For Nb3CN2 (C2/m), the biaxial strain in the (001) plane is sought that gives a volume per atom of 10.46 Å³, with a tolerance of 0.01 Å³. All runs use PBEsol in Quantum ESPRESSO. The protocol allows calculations at -2.25, -1.5, -0.75 and 0 % and at no intermediate or further settings.

The first run is made at −0.75 % and gives 10.57 Å³. At this stage the result is too high, and stretching a crystal usually gives it more volume. Setting −1.5 % is therefore run next. It gives 10.49 Å³.

The step went in the right direction but not far enough, so the next run is at −2.25 %, further on. It gives 10.42 Å³. The target of 10.46 Å³ falls between the results for −2.25 % and −1.5 %, which are neighbouring settings, and no available setting lies between them. Both results miss the tolerance. The better of the two is −1.5 %, with 10.49 Å³, and a straight-line estimate puts the target at about −1.82 %.